Tuning of ZnO (wurtzite) toward a target elastic constant C44 by means of the biaxial strain in the (0001) plane

The question addressed here is which biaxial strain in the (0001) plane yields an elastic constant C44 of 38 GPa for ZnO (wurtzite), within 1 GPa. It is answered by PBEsol calculations in Quantum ESPRESSO 7.5. Only the settings 0, +1.5, +3 and +4.5 % could be sampled in the runs.

Starting at 0 %, the calculation yields 35 GPa. Since the value at the extreme setting used first was too low, the search was continued on the only remaining side, with +1.5 %. A value of 38 GPa was obtained. Since the deviation from 38 GPa is within the tolerance, this setting was accepted and the search was terminated after two runs.